Target elastic constant C11 in crystals that contain magnesium

This search looks for an elastic constant C11 of 247.2 GPa, within 9.0 GPa, among 10 crystals that contain magnesium. Each candidate is calculated in turn, using MACE-MPA-0 in MACE.

Earlier calculations give the formation energy of every candidate. The values are listed below.

| candidate | structure | formation energy (eV/atom) |
|---|---|---|
| YMgNO | P4/mmm | -2.122 |
| Mg2Co | P6_222 | 0.035 |
| Mg2ScAl3O8 | R-3m | -3.165 |
| Mg4As2Te | P4/mmm | -0.383 |
| Mg2ZrHfO6 | P4/mmm | -2.667 |
| Mg7Ti | Fm-3m | 0.097 |
| MgScSe2I | I-4m2 | -1.266 |
| Mg3FeS8 | R-3 | -0.742 |
| Na2MgSi2O6 | R-3 | -2.460 |
| Mg2Mn3AlSe8 | R-3m | -0.733 |

The search relies on a rule for crystals that contain magnesium. From earlier results, those with a higher formation energy mostly show a lower elastic constant C11.

The search begins with Na2MgSi2O6, which gives 136.7 GPa.

Below the target, so we move to a lower formation energy. Mg2ScAl3O8 has -3.165 eV/atom and gives 302.7 GPa.

By a straight line through the last two points, the target lies at a formation energy near -2.929 eV/atom. We pick Mg2ZrHfO6, with -2.667 eV/atom. It gives 251.0 GPa.

The search is complete. This is the crystal it was looking for.